**Matching a target minimum direct gap within crystals that contain sulfur**

A crystal is sought among 9 crystals that contain sulfur whose minimum direct gap lies within 0.080 eV of 0.401 eV. The candidates are calculated in turn with PW91, run in ABINIT. Structural relaxation preceded the calculations and was done with PBE. The following table gives the known mean atomic mass of every candidate.

```
candidate  structure  mean atomic mass (u)
MgS        rock salt                 28.18
AgHgAsS3          Cc                 79.93
KNbSO2          P4mm                 39.21
KTaSO2          P4mm                 56.82
Mg2Zn3S5         R3m                 40.51
ZnCdHgS3        P3m1                 79.09
Cd3TeSeS        Imm2                 95.98
LuTlSeS          R3m                122.60
InHgAsS3          Cc                 81.09
```

For crystals that contain sulfur, earlier results suggest that a higher mean atomic mass usually comes with a smaller minimum direct gap, so the choice follows that trend.

The first candidate is Mg2Zn3S5. Its minimum direct gap comes out as 2.249 eV. This is too high, so a crystal with a higher mean atomic mass is taken next: InHgAsS3, with 81.09 u. It gives 0.952 eV. The last two points, taken on a straight line, give about 98.33 u as the mean atomic mass for the target. The nearest remaining crystal is Cd3TeSeS, at 95.98 u, and it yields 0.401 eV. The search ends here after three runs: this crystal meets the target.